### Finding the thickness of a film with (110) faces that gives AlCo (CsCl type) a chosen density of states near the Fermi level

Here is our question. At which thickness of a film with (110) faces does the density of states near the Fermi level of AlCo (CsCl type) reach 0.605 states/eV per atom, within 0.040 states/eV per atom? We answer it with PBE calculations in the unnamed code. Keep in mind that only a few settings are available. They are 4, 6, 8 and 10 Å.

Let us start with 8 Å. The result is 0.731 states/eV per atom.

The target is lower than this. With only one run, the direction is unknown. So we also calculate at 6 Å, which yields 0.882 states/eV per atom.

This step made things worse. We try the opposite side instead, at 10 Å. There we obtain 0.614 states/eV per atom.

We are done. The run at 10 Å gives 0.614 states/eV per atom, close enough to 0.605 states/eV per atom. In total we needed three runs.